A search for a wanted work function among films that contain phosphorus

The task is to find, among 9 films that contain phosphorus, a crystal with a work function of 4.1 eV. The tolerance is 0.1 eV. The calculations use PBE in VASP, one candidate at a time. The table below gives the mean nearest-neighbour distance for each candidate. These values come from earlier calculations.

```
candidate	crystal structure	film	mean nearest-neighbour distance (Å)
HfP(001)	rock salt	7.9 Å	2.5300
WP(100)	Pnma	14.2 Å	2.4619
Ga2SbP(11-20)	R-3m	3.7 Å	2.4536
AlB2SbP2(11-20)	P3m1	5.4 Å	2.0311
Ba4Al2SbP(010)	–	10 Å, P at the surface	3.0391
Al4P2S3(11-20)	–	8 Å, S at the surface	2.2854
TaPO(010)	P2_1/c	11.4 Å	2.0760
MnP(001)	Pnma	5.9 Å	2.2801
Cr3Sb2P(10-10)	–	10 Å, P at the surface	2.6158
```

We use a rule from earlier results for films that contain phosphorus. In these crystals, the work function mostly falls as the mean nearest-neighbour distance rises. So a larger mean nearest-neighbour distance points to a smaller work function.

The first candidate is Ba4Al2SbP(010). Its work function comes out at 2.7 eV. The result is too low. The search moves to a smaller mean nearest-neighbour distance. The next candidate is HfP(001), at 2.5300 Å. It yields 3.7 eV. A linear estimate from the last two results points to a mean nearest-neighbour distance of about 2.3264 Å. The closest remaining candidate is Al4P2S3(11-20), with 2.2854 Å. Its result is 5.5 eV. By a straight line through the last two results, the target lies near a mean nearest-neighbour distance of 2.4756 Å. We take WP(100), whose mean nearest-neighbour distance of 2.4619 Å is closest among those left. It gives 4.9 eV. The closest result of the search was 3.7 eV, found for HfP(001). By the guiding rule and the values obtained, the wanted mean nearest-neighbour distance lies between 2.4619 Å and 2.5300 Å. None of the untried candidates reaches that range. The search ends at this point.